The study seeks the pressure at which RbPbCl3 (cubic perovskite) has a mean nearest-neighbour distance of 3.0468 Å, within 0.0040 Å. We run PET-OMat-S in UPET to find it. Runs are available at 0, 0.5, 1 and 2 GPa and at no other setting.

Our first run uses 0 GPa and returns 3.0916 Å. With the value too high, the study turns to the side that the physics favours, because pressure usually brings the atoms closer together. It runs 0.5 GPa and obtains 3.0688 Å.

The linear estimate from the last two runs points to about 0.98 GPa, so we run at 1 GPa, the closest available setting. It yields 3.0484 Å. The result lies within the tolerance, which ends the search after three runs.